### Dependence of the volume per atom of TiWO5 (Amm2) on the biaxial strain in the (010) plane

This section determines the biaxial strain in the (010) plane that brings the volume per atom of TiWO5 (Amm2) to 13.52 Å³, to within 0.03 Å³, using PBE as implemented in VASP. Calculations are available only at the settings -1.2, 0, +1.2 and +2.4 %.

A first calculation at 0 % gives a value of 13.29 Å³. The value so far is too low. Since stretching a crystal usually gives it more volume, the next run used +1.2 %, which gave 13.53 Å³. This meets the target of 13.52 Å³ within the tolerance, and the search concludes after two runs. An interpolation between the calculated points places the exact value of 13.52 Å³ at roughly +1.15 %.